Here the search is over 13 crystals of three elements for a volume per atom of 15.778 Å³, allowing 1.000 Å³. The calculations are done one at a time with SCAN in VASP 6.6.1.

Each candidate's mean atomic mass is known beforehand and shown below.

| candidate | mean atomic mass (u) |
|---|---|
| In2PN (P-4m2) | 69 |
| Si4GeSn3 (Cm) | 68 |
| LiAgO (half-Heusler) | 44 |
| Ga2SbP (P-4m2) | 73 |
| BaTiS3 (P4mm) | 56 |
| SiPbBi2 (R3m) | 163 |
| Rb2TiCl6 (Fm-3m) | 48 |
| ScGaO3 (R3m) | 33 |
| LiLaO2 (R-3m) | 44 |
| Ca2BiI (P3m1) | 104 |
| Sr3SbN (Pm-3m) | 80 |
| LaYF6 (P2/m) | 43 |
| Hf2CN (C2) | 96 |

Earlier results show that, for crystals of three elements, those with a higher mean atomic mass mostly have a larger volume per atom. The choice of candidates follows this.

Starting with LiLaO2, the calculated volume per atom is 17.701 Å³.

The value is above the target. A crystal with a lower mean atomic mass is needed, so I took ScGaO3 (mean atomic mass of 33 u), and it gives 11.568 Å³.

Fitting a straight line to the last two results suggests a mean atomic mass of about 41 u. Among the remaining candidates, LaYF6 (43 u) is nearest, and it gives 16.014 Å³.

So this is the one, and the search ends after three runs.